So, for SiC (P6_3mc): which strain along [0001] under uniaxial stress brings its volume per atom to 10.19 Å³, to within 0.01 Å³? We'll work it out with EDIP, using LAMMPS. The runs are limited to -4.5, -3, -1.5 and 0 %, with nothing in between.

We start at 0 % and get 10.38 Å³. We know that stretching a crystal usually gives it more volume. With the current value too high, the sensible next step is -1.5 %, and that gives 10.29 Å³. A straight line through the last two runs hits the target at about -3.2 %. The nearest setting we can use is -3 %, which gives 10.20 Å³. That lands inside the tolerance around the target of 10.19 Å³, so we stop.